## Screening films with (010) faces for a wanted ionisation energy

We are looking for a crystal among 10 films with (010) faces with an ionisation energy of 8.7 eV, give or take 0.1 eV. Each candidate is calculated in turn with HSE06@PBE in GPAW. These calculations start from structures that had already been relaxed with PBE. We start from the band gap of the candidates, which earlier calculations have already provided.

| candidate | crystal structure | film | band gap (eV) |
|---|---|---|---|
| Ta2O5(010) | Pmmn | 6.6 Å | 3.7 |
| Si2Ge(010) | Imm2 | 17.7 Å, H-capped | 1.4 |
| K6Au6Ge3Te4Se8(010) | – | 10 Å, Te at the surface | 2.0 |
| AlGa2InP4(010) | Cm | 5.9 Å | 1.8 |
| Si2GeN4(010) | P2_1/m | 6.0 Å | 2.8 |
| SiGeO4(010) | P2_12_12 | 9.4 Å | 5.0 |
| In2O3(010) | Pbcn | 8.4 Å | 1.5 |
| Zn2CdSe2S(010) | Cm | 4.1 Å | 3.2 |
| Zn3Be3Se2S4(010) | Cm | 16.8 Å | 3.7 |
| Ga3AlN4(010) | Cm | 6.4 Å | 3.2 |

In earlier results for films with (010) faces, the crystals with a higher ionisation energy were mostly the ones with a larger band gap, so we use the band gap to guide the search.

1. First up is AlGa2InP4(010), with an ionisation energy of 6.1 eV.
2. That is too low. The next candidate, SiGeO4(010), has a larger band gap (5.0 eV) and gives 8.7 eV.

The result falls inside the tolerance, so this crystal is the one we were after.